The question here is which of 8 crystals of space group R32 that contain oxygen has a minimum direct gap of 4.44 eV, within 0.30 eV, with the minimum direct gap calculated for one candidate at a time at the mBJ level in VASP 6.6.1. The geometries entering these calculations stem from an earlier relaxation with PBEsol. The mean atomic mass of every candidate is already known and is listed in the following table.

| candidate | mean atomic mass (u) |
|---|---|
| ZnSnO3 | 46.4 |
| SrAl2SnO6 | 35.6 |
| CsBe2BO3F2 | 27.5 |
| KBe2BO3F2 | 17.1 |
| CsLiNb2O6 | 42.2 |
| Na2TaNO6 | 33.7 |
| RbBe2BO3F2 | 22.3 |
| AlInO3 | 38.0 |

Earlier results for crystals of space group R32 that contain oxygen point to a common trend: where the mean atomic mass is higher, the minimum direct gap is mostly smaller. This relation guided the choice of candidates.

KBe2BO3F2 is taken as the first candidate and yields 10.14 eV.

Because the last value is too high, Na2TaNO6 is chosen next for its higher mean atomic mass of 33.7 u, yielding 4.43 eV.

The crystal thus satisfies the requirement, and the search concluded after two runs.